We want to find the biaxial strain in the (010) plane at which Li5AgCl6 (C2/m) has a mean nearest-neighbour distance of 2.4996 Å, to within 0.0020 Å, using LDA calculations in VASP. Calculations are available only at the following settings: -2, -1, 0, +1 and +2 %.

A first calculation at -2 % yields 2.4626 Å. The value so far is too low. Since stretching a crystal usually moves its atoms apart, the next setting to try is 0 %, which gives 2.4992 Å. This is within the tolerance, so the search ends here after two runs.